Target volume per atom among crystals with the zinc-blende structure

The question is which of 14 crystals with the zinc-blende structure reaches a volume per atom of 26.68 Å³, within 0.70 Å³. I compute the candidates one by one with PBE+SOC in the unnamed code. The mean atomic mass of each candidate is already known and is listed below.

```
candidate,mean atomic mass (u)
CdSe,95.7
SrO,51.8
HgSe,139.8
AlN,20.5
InP,72.9
InAs,94.9
GaSb,95.7
GaAs,72.3
GdO,86.6
BAs,42.9
SnO,67.4
InSb,118.3
GaN,41.9
MoSb,108.9
```

Among crystals with the zinc-blende structure, those with a higher mean atomic mass have mostly shown a larger volume per atom in earlier results. I relied on this when selecting candidates.

For HgSe, the first candidate, I get 30.34 Å³. Since the value is above the target, I choose InSb, whose mean atomic mass is lower at 118.3 u. Its result is 36.51 Å³. Contrary to the rule of thumb, InSb took the value further from the target. The mean atomic mass clearly does not decide everything, and I go on. To bring the value down, I pick InP, with a lower mean atomic mass (72.9 u), and get 26.46 Å³. This crystal meets the target of 26.68 Å³, which ends the search.